Calculations with PBEsol in CP2K were performed for one candidate at a time, in order to identify among 9 crystals of space group P-31m one whose minimum direct gap is 4.7 eV, within 0.1 eV.

The following table gives the volume per atom of the candidates, taken from earlier calculations.

```
candidate,volume per atom (Å³)
SrTa2O6,14.3
SrSb2O6,15.3
Ag2SnF6,15.6
Hg2SnF6,17.2
CdP2O6,9.8
SnSb2O6,14.9
CdAs2O6,11.3
Li2SnF6,11.0
CdSb2O6,13.4
```

The selection was guided by earlier results for crystals of space group P-31m, in which a larger volume per atom is mostly accompanied by a smaller minimum direct gap.

The calculation for CdSb2O6, taken first, gave 1.0 eV. A crystal with a smaller volume per atom was needed after this low value, and Li2SnF6, at 11.0 Å³, was calculated, giving 4.7 eV. With this, the sought crystal was found after two runs in total.